Target: a formation energy of -1.95 eV/atom, within 0.06 eV/atom. Candidates: 13 crystals that contain copper. Each is calculated in turn with PBE in GPAW. The mean atomic mass of each candidate is already known:

| candidate | structure | mean atomic mass (u) |
|---|---|---|
| BaCu2PBr | I4mm | 75.06 |
| CdCu2 | I4/mmm | 79.83 |
| Al3In3Co2CuAu | Pm | 80.38 |
| Al2TlCuO4 | P-6m2 | 48.24 |
| ZrCuP | P-62m | 61.91 |
| Cu6TeSe5 | P3m1 | 75.31 |
| Cu2AgIr | P2/m | 106.80 |
| CuAu2Pd3Sn6 | P-3m1 | 124.08 |
| InCoCu2 | P4/mmm | 75.21 |
| TiCuPbO4 | I4mm | 54.66 |
| CuAgSn2 | P-6m2 | 102.21 |
| NiCu2Sn | Ama2 | 76.12 |
| Cu3Pd | P4/mmm | 74.26 |

In earlier data on crystals that contain copper, candidates whose mean atomic mass is higher mostly also have a formation energy that is higher. The next pick relies on this.

Starting with Cu2AgIr gives a formation energy of 0.23 eV/atom. Too high, so the search moves to a lower mean atomic mass. Al2TlCuO4 has 48.24 u and gives -1.95 eV/atom. This is the crystal searched for. The search ends.